We determine the biaxial strain in the (001) plane at which ZrGeO4 (I4_1/a) has a density of 6.119 g/cm³. The tolerance is 0.010 g/cm³. Calculations use r2SCAN as implemented in the unnamed code. Calculations are available only at -1.5, -0.75, 0, +0.75 and +1.5 %.

At 0 %, the first calculation yields 6.017 g/cm³.

The result to date is too low. The next step follows from the fact that stretching a crystal usually lowers its density. Setting -1.5 % gives 6.118 g/cm³. The result 6.118 g/cm³ at -1.5 % lies within the tolerance. The search ends after two runs.